The task is to tune the strain along [1-100] under uniaxial stress for HfTiN2 (P3m1) until its uniaxial stress is -3.478 GPa, give or take 0.300 GPa. Each run is a MACE-MPA-0 calculation in MACE. Runs are possible only at -1, -0.5, +0.5 and +1 %.

We start at -0.5 %. The result is -1.769 GPa. So far the value is too high. Physics helps here: more stretching needs more tensile stress. The next run therefore uses -1 % and gives -3.568 GPa. The result lies within the tolerance, so the search is over. To hit -3.478 GPa exactly, the setting would be about -0.975 %. This is an interpolation between the runs.